I searched 11 crystals of space group P4/mmm that contain ruthenium for a maximum zone-centre phonon frequency without LO shift of 236.25 cm⁻¹, with a tolerance of 7.00 cm⁻¹, calculating one candidate at a time with PBEsol in VASP.

The table below lists the bulk modulus of every candidate, as known from earlier calculations.

\begin{tabular}{lr}
\hline
candidate & bulk modulus (GPa) \\
\hline
Ta3AlRu2 & 203.1 \\
TiRu2Mo & 268.4 \\
NiRu2Si2Ge & 230.3 \\
NiRuSi4 & 169.7 \\
PtRu & 319.9 \\
AlGaRu2 & 225.5 \\
Al2CoRu & 206.2 \\
TaCo2Ru & 283.0 \\
Al3Rh2Ru & 215.0 \\
TaCoRu2 & 293.9 \\
CuRu & 238.7 \\
\hline
\end{tabular}

Earlier results for crystals of space group P4/mmm that contain ruthenium suggest that the maximum zone-centre phonon frequency without LO shift is mostly lower when the bulk modulus is higher. That guided my choice.

First I calculated Al2CoRu and got 387.26 cm⁻¹.

Since the value is too high, the next choice is TaCoRu2, whose bulk modulus is higher at 293.9 GPa. The result is 224.18 cm⁻¹.

Linearly, the last two results point to a bulk modulus of about 287.4 GPa. The nearest remaining crystal is TaCo2Ru with 283.0 GPa. It comes out at 239.47 cm⁻¹.

This crystal is the one I was searching for.